## Dependence of the volume per atom of LuTaO4 (P-4m2) on pressure, with a search for a set value

Calculations with PBEsol in GPAW 26.7.0 serve to establish the pressure at which LuTaO4 (P-4m2) attains a volume per atom of 10.314 Å³, within 0.040 Å³. The available runs are restricted to the settings 0, 5, 10 and 15 GPa.

At 0 GPa, the first run yields 11.043 Å³.

The last value was too high. Because pressure lowers the volume per atom, the search continued at 5 GPa, where the value is 10.777 Å³.

A straight line through the last two runs reaches the target at about 13.7 GPa. The nearest available setting is 15 GPa, which gives 10.341 Å³.

This lies within the tolerance, and the search is complete after three runs.